The aim is to find the share of O replaced by S at which WO3 (ReO3 type) has a longitudinal speed of sound of 6.43 km/s, within 0.09 km/s. The runs use PBEsol in VASP. Calculations are available only at 0, 33.3, 66.7, 83.3 and 100 %.

A first calculation at 100 % yields 5.87 km/s.

A result that is too low at an extreme setting leaves settings on one side only. The search therefore continued with 83.3 %. This run gave 5.95 km/s.

The last step went the right way but not far enough. The next run is at 66.7 %, further on. It gives 6.43 km/s.

This is within the tolerance, and the search ended.